Aim: the strain along [11-20] under uniaxial stress that brings the density of Ga4TeSe3 (P3m1) to 5.090 g/cm³, within 0.005 g/cm³. Method: SevenNet-l3i5+D3(BJ) in SevenNet 0.13.0. The protocol allows runs at -2.4, -1.2, 0, +1.2 and +2.4 % and at no other settings.

I begin with a run at +1.2 % and obtain 5.066 g/cm³.
The result so far is too low. Since stretching a crystal usually lowers its density, I move to -1.2 %, which gives 5.113 g/cm³.
A straight line through the last two runs reaches the target at about 0.0 %. The nearest available setting is 0 %, which gives 5.089 g/cm³.
This meets the target of 5.090 g/cm³: at 0 %, the value is 5.089 g/cm³. The search took three runs.